The aim is to find, by calculation with Vashishta in LAMMPS 22 Jul 2025, the pressure for which the lattice parameter a of SiO2 (Cc) equals 4.72 Å within 0.01 Å. Calculations are available at 0, 3, 6 and 9 GPa and at no other settings.

The first run, at 0 GPa, gives 4.99 Å.

The value so far is too high. Since pressure usually shortens the lattice parameters, the next setting is 6 GPa, which gives 4.78 Å.

Fitting a straight line to the last two runs gives an estimate of about 7.7 GPa for the target. With 9 GPa as the nearest available setting, the result is 4.72 Å.

This lies within the tolerance of the target, and the search ends after three runs.

In the table below, the runs are listed once more, in the order in which they were performed.

| pressure (GPa) | a (Å) |
|---|---|
| 0 | 4.99 |
| 6 | 4.78 |
| 9 | 4.72 |